Screening crystals of space group R-3m for a target volume per atom

Goal: among 14 crystals of space group R-3m, find one with a volume per atom of 28.758 Å³ within 0.800 Å³. Each candidate is calculated in turn with PET-OMAD-S using UPET 0.3.1. For guidance, the known mean atomic mass of each candidate appears in the following table.

| candidate | mean atomic mass (u) |
|---|---|
| Al3In2N5 | 38.06 |
| GeBiTe2 | 134.20 |
| GaInSb2 | 107.02 |
| Ag2Bi | 141.57 |
| Ba2CuIO2 | 82.85 |
| Pb6As3P | 149.89 |
| HfTi3N4 | 47.26 |
| CdSnTe2 | 121.58 |
| CoCuSi4 | 39.14 |
| V2CN | 31.98 |
| LuAgO2 | 78.71 |
| Sn2SeS | 87.11 |
| NaTiS2 | 33.74 |
| Ge2TeSe | 87.96 |

For crystals of space group R-3m, a higher mean atomic mass has mostly gone with a larger volume per atom in earlier results. The choice is guided by that. A first calculation, for LuAgO2, returns 15.314 Å³. Since the result falls short of the target, Pb6As3P follows, with a higher mean atomic mass of 149.89 u, and yields 32.394 Å³. Drawing a straight line through the last two points suggests a mean atomic mass of roughly 134.74 u, so GeBiTe2 (134.20 u) is next. It gives 28.692 Å³. With a result matching 28.758 Å³, this crystal is the one looked for. It took three runs.